**Which of the crystals of space group Pmmm that contain nickel reaches a chosen mean nearest-neighbour distance**

Using PBEsol in VASP 6.6.1, we calculate the mean nearest-neighbour distance of 10 crystals of space group Pmmm that contain nickel one after the other until one reaches 2.46 Å within 0.01 Å. The table below gives the known mean atomic mass of each candidate.

| candidate | mean atomic mass (u) |
|---|---|
| CoNi8Pt3 | 93 |
| Mn3Co2Ni7 | 58 |
| NiIr3Si8 | 72 |
| Mn2FeNi12Pd | 61 |
| VNiPt | 102 |
| NbCoNiIr | 101 |
| Ni3Pd2Pt3 | 122 |
| NiGe3S4 | 51 |
| FeNiPdPt | 104 |
| CoNiRu2 | 80 |

The choice of candidates draws on earlier results for crystals of space group Pmmm that contain nickel: within this group, a larger mean nearest-neighbour distance mostly accompanies a higher mean atomic mass. The search starts with VNiPt. Its mean nearest-neighbour distance is 2.54 Å. Since the result exceeds the target, the next candidate has a lower mean atomic mass. We take CoNiRu2 (80 u) and find 2.55 Å. Here CoNiRu2 departs from the expected trend and moves away from the target, so more than the mean atomic mass matters. The search continues. We are above the target and move to Mn3Co2Ni7, whose mean atomic mass of 58 u is lower. This gives 2.46 Å. The result meets the target of 2.46 Å, so this crystal is the one sought.